Calculations with LDA in SIESTA are used to find, among 13 crystals of space group Cm that contain sulfur, a crystal whose formation energy equals -0.34 eV/atom to within 0.03 eV/atom. Only one candidate is calculated at a time.

For each candidate, the volume per atom has been obtained in earlier calculations. These values are collected in the table below.

| candidate | volume per atom (Å³) |
|---|---|
| Al3Se2S | 23.1 |
| In3Se2S | 27.2 |
| ZnCu2SnSe3S | 21.8 |
| ZnPb3Se2S2 | 30.2 |
| AlGa4InSe3S3 | 23.0 |
| Ta2PdSeS5 | 18.5 |
| Ga3Se2S | 22.8 |
| Zn3Cd3Te5S | 28.7 |
| Pt2SnSe3S3 | 20.2 |
| Cd2Sn2SeS3 | 22.2 |
| CaCu2SnSe3S | 24.0 |
| Ta2WMoS8 | 17.4 |
| W2MoSe3S3 | 18.3 |

In earlier results for crystals of space group Cm that contain sulfur, the volume per atom and the formation energy mostly increase together. This relation, limited to crystals of space group Cm that contain sulfur, served as a guide in the search.

The calculation for W2MoSe3S3, chosen as the first candidate, gives -0.85 eV/atom.

As the value falls short of the target, a candidate with a larger volume per atom is chosen, namely CaCu2SnSe3S (24.0 Å³), which yields -0.64 eV/atom.

This result is too low, so a crystal with a larger volume per atom is taken next: Zn3Cd3Te5S, with a volume per atom of 28.7 Å³. It gives -0.32 eV/atom.

As this value lies within the tolerance of the target, the search among the crystals was concluded with this candidate.